**Searching films with (110) faces for a given ionisation energy**

We look among 10 films with (110) faces for one whose ionisation energy is 5.575 eV, to within 0.090 eV. Each candidate is calculated separately with WC in GPAW. The geometries come from an earlier relaxation with r2SCAN, not from the method used for the values. The table lists the band gap of every candidate, taken from earlier calculations.

| candidate | crystal structure | film | band gap (eV) |
|---|---|---|---|
| GaCuS2(110) | I-42d | 7.5 Å | 1.46 |
| Ga2InP3(110) | Cmc2_1 | 3.9 Å | 2.19 |
| AgInTe2(110) | I-42d | 4.5 Å | 1.66 |
| Ga3AsN2(110) | Cmc2_1 | 10.3 Å | 1.19 |
| Mg2Si(110) | antifluorite | 4.5 Å | 0.59 |
| BeSiAs2(110) | I-42d | 3.8 Å | 1.28 |
| TiRuTe(110) | half-Heusler | 10.7 Å | 0.26 |
| PbSe(110) | rock salt | 8.6 Å | 1.06 |
| BeS(110) | zinc blende | 20.7 Å | 4.16 |
| ScAsO4(110) | I4_1/amd | 9.5 Å | 3.49 |

The choice is guided by earlier results for films with (110) faces, in which a larger band gap mostly meant a higher ionisation energy. The first run, for PbSe(110), gives 4.514 eV. The result is below the target, so we move to a larger band gap. Ga2InP3(110) has 2.19 eV and gives 5.732 eV. A straight line through the last two results puts the target at a band gap of about 2.04 eV. Of the candidates left, AgInTe2(110) comes nearest, at 1.66 eV, and gives 5.495 eV. So this is the crystal we were looking for.